**Tuning the density of GaIn3Sb2As2 (Cm) by biaxial strain in the (010) plane**

The density of GaIn3Sb2As2 (Cm) is to be brought to 5.220 g/cm³, within 0.020 g/cm³, by choosing the biaxial strain in the (010) plane. The calculations use UPET 0.3.1 with PET-OMat-S. Calculations can be done at -1.2, 0, +1.2 and +2.4 % and at no other setting.

At 0 %, the first run gives 5.343 g/cm³. It is known that stretching a crystal usually lowers its density. With the current value too high, the search continues at +2.4 %, which yields 5.174 g/cm³.

The last two runs, joined by a straight line, point to about +1.7 %. At +1.2 %, the nearest setting available, the result is 5.259 g/cm³. The search ends without a setting within the tolerance. Between +1.2 % and +2.4 %, which are adjacent, the result crosses 5.220 g/cm³, and +1.2 % comes closest with 5.259 g/cm³. Interpolating linearly between them gives roughly +1.8 %.